The task is to find the biaxial strain in the (001) plane at which Si5Ge4C (I-4m2) has a volume per atom of 18.93 Å³, to within 0.03 Å³. Calculations with PET-OMAD-S, performed in UPET 0.3.1, provide the answer. Calculations can be carried out only at the following settings: -1, 0, +1 and +2 %.

A first calculation is made at -1 %. The result is 18.33 Å³. The value obtained so far is too low. Since stretching a crystal usually gives it more volume, the next run uses 0 %, which gives 18.55 Å³. A straight line through the last two runs reaches the target at about +1.7 %. The nearest available setting is +2 %, which gives 18.95 Å³. Since this is within the tolerance, the search is complete.